### Finding the share of Se replaced by Te that gives GaSe (single layer) the wanted lattice parameter a

To find the share of Se replaced by Te that brings the lattice parameter a of GaSe (single layer) to 3.8055 Å, within a tolerance of 0.0100 Å, a sequence of PBEsol calculations was run with GPAW. In practice this question can only be addressed at 0, 16.7, 50, 83.3 and 100 %, since these are the only settings at which runs are possible.

A calculation at 0 % provides the starting value of 3.7528 Å. A value that is too low at the very end of the range leaves only the settings on one side to be tried, and the search accordingly moved to 50 %, where the result was 3.8990 Å. A linear estimate based on the two latest runs gives roughly 18 %, and the calculation at the closest available setting, 16.7 %, returns 3.8014 Å. This value is within the tolerance of the target, so no further runs were needed, and the search was complete after three runs.